Here is our question. Which of 9 crystals of the CsCl type has a maximum zone-centre phonon frequency without LO shift of 67.6 cm⁻¹, within 5.0 cm⁻¹? We calculate the maximum zone-centre phonon frequency without LO shift for one candidate at a time, using PET-OMat-S in UPET 0.3.1. The next table shows one known value per candidate. It is the volume per atom, taken from earlier calculations.

```
candidate  volume per atom (Å³)
LiAg                      16.10
TiAu                      17.48
LaIn                      31.08
CoNi                      10.94
AgPb                      24.50
TiRu                      14.62
CoMo                      13.46
InPt                      18.28
TaRu                      15.94
```

We can use earlier results for crystals of the CsCl type. In these, a larger volume per atom usually comes with a lower maximum zone-centre phonon frequency without LO shift. So the volume per atom helps us choose.

1. Let us begin with TiRu. Its maximum zone-centre phonon frequency without LO shift is 214.1 cm⁻¹.
2. The value lies above the target. The next candidate should have a larger volume per atom. AgPb has 24.50 Å³, and it gives 70.7 cm⁻¹.

That is a match. The crystal meets the target of 67.6 cm⁻¹, and the search ends after two runs.